Goal for ZnSe (zinc blende): find the pressure at which its lattice parameter a reaches 5.609 Å, within 0.004 Å. We calculate this with PET-OMAD-S in UPET 0.3.1. The available settings are limited to 0, 1, 2 and 3 GPa, and the answer must be sought among these.

At 0 GPa the first run comes out at 5.636 Å. With the value too high and knowing that pressure usually shortens the lattice parameters, we step over to 1 GPa. That run gives 5.607 Å. Close enough to 5.609 Å, so we're done.